### Search among elemental crystals for a wanted bulk modulus

One candidate at a time, the bulk modulus is calculated with rev-vdW-DF2 in CP2K 2026.2 until one of 9 elemental crystals gives 313 GPa within 10 GPa. Candidates and their mean nearest-neighbour distance from prior calculations:

```json
[
  {"candidate": "Ti (hcp)", "mean nearest-neighbour distance (Å)": 2.858},
  {"candidate": "Mo (bcc)", "mean nearest-neighbour distance (Å)": 2.734},
  {"candidate": "Hf (fcc)", "mean nearest-neighbour distance (Å)": 3.154},
  {"candidate": "Re (fcc)", "mean nearest-neighbour distance (Å)": 2.755},
  {"candidate": "Sb (Pm-3m)", "mean nearest-neighbour distance (Å)": 3.145},
  {"candidate": "S (Pm-3m)", "mean nearest-neighbour distance (Å)": 2.588},
  {"candidate": "C (Ia-3)", "mean nearest-neighbour distance (Å)": 1.459},
  {"candidate": "Mn (fcc)", "mean nearest-neighbour distance (Å)": 2.473},
  {"candidate": "Al (fcc)", "mean nearest-neighbour distance (Å)": 2.862}
]
```

For elemental crystals, mean nearest-neighbour distance and bulk modulus have mostly moved in opposite directions in earlier results: a larger mean nearest-neighbour distance, a lower bulk modulus. Candidates are picked accordingly.

Run 1: Al. Result 73 GPa. A smaller mean nearest-neighbour distance should raise the result. Candidate Mn (2.473 Å) gives 287 GPa. Being below the target, this result points to a crystal with a smaller mean nearest-neighbour distance. C, whose mean nearest-neighbour distance is 1.459 Å, gives 383 GPa. End of search, three runs in total. By the results and the rule used to choose candidates, the mean nearest-neighbour distance sought lies between 1.459 Å and 2.473 Å. No untried candidate has a mean nearest-neighbour distance in this window. Closest: Mn, with 287 GPa.